We determine the share of S replaced by Se at which MnSnP2S6 (single layer) attains a mean nearest-neighbour distance of 2.325 Å to within 0.008 Å, using LDA in GPAW. No setting other than 0, 16.7, 66.7, 83.3 and 100 % can be sampled.

The search begins at 0 %, with a result of 2.168 Å. The opening run at the edge of the range produced a value that is too low. With one side excluded, the search continues at 16.7 %, which yields 2.179 Å. The last step went in the right direction but not far enough, so 83.3 % is next. It gives 2.269 Å. Right direction, insufficient step: we continue to 100 % and obtain 2.322 Å. This lies within the tolerance, and the search ends after four runs.